This entry searches 13 crystals that contain arsenic for one with a maximum zone-centre phonon frequency without LO shift of 820.8 cm⁻¹, allowing 20.0 cm⁻¹. I calculate candidates in turn with PBEsol, using VASP 6.6.1.

The following table gives the known mean atomic mass for every candidate.

| candidate | structure | mean atomic mass (u) |
|---|---|---|
| Ga2AsP | I-42d | 61.34 |
| BaPd2As2 | P4/mmm | 100.00 |
| KAsO2 | Pbcm | 36.50 |
| AlGa3SbAs3 | P3m1 | 72.83 |
| Zr4As4C | I4/mmm | 75.18 |
| InBAsP | P3m1 | 57.88 |
| Al2AgAsSe2 | I-4m2 | 65.78 |
| B4SbAsP2 | Pmm2 | 37.73 |
| Al2BAs3 | Imm2 | 48.26 |
| ScPdAs | half-Heusler | 75.43 |
| Ga4SbAs5 | I-4 | 77.53 |
| BaCaMg4As4 | P2/m | 57.43 |
| B5SbAs2P2 | Imm2 | 38.76 |

Among crystals that contain arsenic, the mean atomic mass and the maximum zone-centre phonon frequency without LO shift have mostly moved in opposite directions in earlier results: where the mean atomic mass is higher, the maximum zone-centre phonon frequency without LO shift is usually lower. The search uses this as a guide.

The calculation for Ga2AsP, the first candidate, gives 363.9 cm⁻¹. That is too low, so the next candidate should have a lower mean atomic mass: KAsO2, with 36.50 u. It gives 824.0 cm⁻¹. With this, the crystal that meets the target of 820.8 cm⁻¹ is found, and the search ends.